Calculations with mBEEF, performed with VASP, are used to establish at which pressure the minimum direct gap of CO2 (rutile) comes to 7.76 eV within 0.04 eV. Prior to these calculations, the structures had been relaxed with HSE06+D3. The settings open to calculation are restricted to 0, 1, 2, 3 and 4 GPa.

A value of 7.98 eV results from the first run, at 2 GPa. The result lies above the target, and one run does not indicate the direction of change. A second run is therefore made at 4 GPa, giving 8.23 eV.

From a straight line through the two most recent results, the target is expected at about 0.2 GPa. At 0 GPa, the closest setting available, 7.50 eV is obtained. A straight line drawn through the last two points meets the target at about 1.4 GPa. The next run is carried out at the nearest available setting, 1 GPa, with the result 7.78 eV. This value lies within the tolerance of the target, so the search is concluded after four runs.